For Zr12MnCoTe4 (P-62m), the biaxial strain in the (0001) plane giving a volume per atom of 20.286 Å³ within 0.040 Å³ is located by calculations with LDA in Quantum ESPRESSO 7.5. Runs can be performed at 0, +1, +2 and +3 %, and at no other setting.

Starting at +2 %, the calculation returns 20.548 Å³. It is known that stretching a crystal usually gives it more volume. As the value was too high, the search moved to +1 %, and the result was 20.307 Å³. This is within the tolerance, and the search was stopped after two runs.